Crystals that contain mercury with a prescribed effective electron mass

Problem: which of 15 crystals that contain mercury has an effective electron mass of 0.223 mₑ, within 0.008 mₑ? The effective electron mass is calculated with LDA in GPAW 26.7.0, one candidate at a time.

Previous calculations provide the minimum direct gap of all candidates. They are collected in the following table.

```
candidate,structure,minimum direct gap (eV)
BeHgS2,P-4m2,1.12
Mg3Cd4HgTe8,Pm,0.83
Al2HgTe4,I-4,1.23
Zn5CdHg2Te8,Pm,0.46
Mg4ZnHgO6,P-3m1,1.29
Ga2HgS4,I-4,1.60
MgHgS2,P3m1,0.76
Mg3HgS4,P-4m2,1.81
Ag2HgI4,P-42m,0.91
Mg3Cd4HgSe8,Pm,0.74
Ga2HgSe4,I-4,0.90
Hg4ICl7,Pm,0.61
Mg3HgSe4,P-43m,1.38
Zn5Hg3S8,Pm,0.71
Mg2HgSeS2,P3m1,0.66
```

In earlier results for crystals that contain mercury, the minimum direct gap and the effective electron mass mostly rise together: a larger minimum direct gap, a larger effective electron mass. This trend guides the search among the candidates. For Zn5Hg3S8, the first candidate, the calculated effective electron mass is 0.106 mₑ. To raise the result, BeHgS2 is taken next, with a larger minimum direct gap of 1.12 eV. It gives 0.163 mₑ. Linear estimate: minimum direct gap about 1.55 eV. Nearest remaining candidate: Ga2HgS4, 1.60 eV. Result: 0.176 mₑ. Too low, so a larger minimum direct gap is chosen: Mg3HgS4, at 1.81 eV. Result: 0.223 mₑ. The tolerance is met, and the search ends with this crystal.